Determination of the pressure at which YGa5Co (P4/mmm) attains a specified maximum zone-centre phonon frequency without LO shift

Which pressure gives YGa5Co (P4/mmm) a maximum zone-centre phonon frequency without LO shift of 265.02 cm⁻¹, to a tolerance of 1.00 cm⁻¹? Runs with r2SCAN in the unnamed plane-wave code settle the question. Results can be obtained at 0, 1.5, 3 and 6 GPa and at no other setting.

The search begins at 0 GPa, which gives 258.15 cm⁻¹.

The search began at the end of the range. That first value was too low. So the remaining settings all lie on one side. Next comes 3 GPa, which gives 272.75 cm⁻¹.

Linear estimation from the last two runs suggests 1.4 GPa. Taking the nearest available setting, 1.5 GPa, one obtains 265.59 cm⁻¹.

The result meets the target within the tolerance, and the search stops here, after three runs.